# The maximum zone-centre phonon frequency without LO shift of crystals of space group P6_3/mmc: looking for a match

The task is to find, among 12 crystals of space group P6_3/mmc, one whose maximum zone-centre phonon frequency without LO shift equals 536.58 cm⁻¹ to within 20.00 cm⁻¹. Candidates are calculated one after another with PET-MAD-S 1.6, using UPET 0.3.1.

For each candidate, the volume per atom is already known from previous calculations:

```json
[
  {"candidate": "CuAgSi", "volume per atom (Å³)": 14.49},
  {"candidate": "LiAuSe", "volume per atom (Å³)": 20.28},
  {"candidate": "Ti2SnC", "volume per atom (Å³)": 14.97},
  {"candidate": "Ti4AlN3", "volume per atom (Å³)": 11.29},
  {"candidate": "Ta3Al3C5", "volume per atom (Å³)": 11.17},
  {"candidate": "LiAuS", "volume per atom (Å³)": 18.22},
  {"candidate": "Hf4AlN3", "volume per atom (Å³)": 13.60},
  {"candidate": "LiAuTe", "volume per atom (Å³)": 23.97},
  {"candidate": "Hf2AsP", "volume per atom (Å³)": 18.65},
  {"candidate": "BaIn2P2", "volume per atom (Å³)": 28.09},
  {"candidate": "Al", "volume per atom (Å³)": 15.99},
  {"candidate": "Rb3Sb", "volume per atom (Å³)": 49.65}
]
```

Earlier results for crystals of space group P6_3/mmc show that those with a larger volume per atom mostly have a lower maximum zone-centre phonon frequency without LO shift, and this guides the choice among the candidates. The search starts with Ti4AlN3, which gives 594.16 cm⁻¹. Too high, then. Moving to a larger volume per atom leads to Hf4AlN3 (13.60 Å³), for which the calculation returns 542.79 cm⁻¹. The result identifies this crystal as the one sought, which concludes the search.